The goal here is to find, among 10 crystals that contain lead, a crystal with a volume per atom of 11.5 Å³, within 0.5 Å³. Each candidate is calculated separately with PBE in VASP 6.6.1.

Before the search begins, the mean atomic mass is known for every candidate. The table lists these values.

| candidate | mean atomic mass (u) |
|---|---|
| SrSn2PbO6 (Amm2) | 62.8 |
| Sc2CuPbO6 (P-6m2) | 45.7 |
| Pb2P2O7 (Fd-3m) | 53.5 |
| Zn2PbSbP (P4mm) | 98.1 |
| TaPb2SbS6 (C2/m) | 90.9 |
| BaZrHfPbO6 (Pmmm) | 71.0 |
| PbTiO3 (P4/mbm) | 60.6 |
| Ni3PtPb4 (R3m) | 150.0 |
| SiPb3O8 (Cmmm) | 64.8 |
| Ca4Au2PbBi (R-3m) | 121.3 |

Among crystals that contain lead, earlier results suggest that the volume per atom is mostly larger when the mean atomic mass is higher. The search makes use of this trend.

We begin with BaZrHfPbO6. Its volume per atom comes out as 14.8 Å³.

That is too high. Moving to a lower mean atomic mass, we take PbTiO3, whose mean atomic mass is 60.6 u. Its result is 12.5 Å³.

Drawing a straight line through the previous two points, the target should be near a mean atomic mass of 56.1 u. The nearest remaining candidate is Pb2P2O7, at 53.5 u, which gives 11.6 Å³.

This crystal is the one we were looking for, so the search ends after three runs.